At which biaxial strain in its plane does the ionisation energy of ZrHfS4 (single layer) reach 6.55 eV, within 0.02 eV? LDA calculations in Quantum ESPRESSO 7.5 answer this. The set of possible settings consists of -2, -1, 0, +1 and +2 % and nothing in between.

The first run, at 0 %, gives 6.48 eV. This falls short of the target, and one point cannot tell the direction. A second run at -1 % gives 6.40 eV. A linear estimate puts the target at about +0.9 %. The closest available setting is +1 %, which yields 6.55 eV. This matches the target 6.55 eV within the tolerance, so no further run is needed. The search uses three runs.